### Screening crystals that contain boron for formation energy

Among 12 crystals that contain boron, the one sought has a formation energy of −0.6279 eV/atom, allowing 0.0500 eV/atom. Its formation energy is obtained candidate by candidate with LDA in VASP 6.6.1. The table lists the mean nearest-neighbour distance for each candidate, known from earlier calculations.

| candidate | mean nearest-neighbour distance (Å) |
|---|---|
| Ru3OsB8 (Amm2) | 1.9175 |
| BAs (wurtzite) | 2.0507 |
| TaNbB2O8 (I-4m2) | 1.5548 |
| AlBAsN (P3m1) | 2.0648 |
| NaBSe2 (P3m1) | 2.1621 |
| ScAl2BN4 (P3m1) | 1.7793 |
| AlBN2 (P-6m2) | 1.6463 |
| Fe2NiPdB4 (Pm) | 1.9525 |
| LuNiBC (P4/nmm) | 1.8295 |
| Ga2BP3 (Cc) | 2.0875 |
| B2SbAs (R3m) | 2.1029 |
| B2PN (P-4m2) | 1.7172 |

Among crystals that contain boron, a larger mean nearest-neighbour distance has mostly gone with a higher formation energy in earlier results, and the search uses this to choose. B2SbAs comes first. Its formation energy is 0.2454 eV/atom. Too high a value calls for a smaller mean nearest-neighbour distance. The candidate Ru3OsB8, with 1.9175 Å, is calculated next and gives −0.2890 eV/atom. Joining the two latest results by a straight line points to a mean nearest-neighbour distance of roughly 1.7999 Å. ScAl2BN4, with 1.7793 Å, is nearest among those left and yields −1.3803 eV/atom. On a straight line through the previous two results, the target falls at a mean nearest-neighbour distance of about 1.8746 Å. Next is LuNiBC (1.8295 Å), giving −0.6080 eV/atom. With this result, the crystal sought has been found, and the search stops after four runs.